## Finding the pressure that gives ScAl2BiO6 (I-42m) a chosen lattice parameter a

Our task is to find the pressure for which the lattice parameter a of ScAl2BiO6 (I-42m) comes to 5.096 Å, allowing a deviation of 0.004 Å. The calculations are done with LDA in VASP 6.6.1. The available settings are 0, 2.5, 5, 7.5 and 10 GPa. Any answer therefore has to be one of these values.

Our first calculation is at 7.5 GPa. The result is 5.075 Å. The result so far is too low. Since pressure usually shortens the lattice parameters, the next setting should lie on the side that corrects this, so we ran 2.5 GPa, which gave 5.118 Å. From a linear estimate based on the last two runs, about 5.1 GPa should reach the target. The closest setting available is 5 GPa, giving 5.096 Å. This result meets the target within the tolerance, so we stopped the search at this point.